For CaMg2Bi2 (P-3m1), the task is to find the biaxial strain in the (0001) plane at which the volume per atom comes to 29.490 Å³, give or take 0.030 Å³. The runs were done with PBE+D3(BJ) in SIESTA 5.4.2. One thing to be aware of is that the setting cannot be varied freely. Runs are possible at -0.5, 0, +0.5 and +1 % and at no other values.

At +1 %, the starting point, the result is 29.869 Å³. The current result is too high, and stretching a crystal usually gives it more volume. Putting those two together, the next setting to try was +0.5 %. It gave 29.672 Å³. A linear estimate from the last two runs suggests +0.04 %. I ran the nearest available setting, 0 %, and got 29.479 Å³. That is close enough to 29.490 Å³, so no further runs were needed.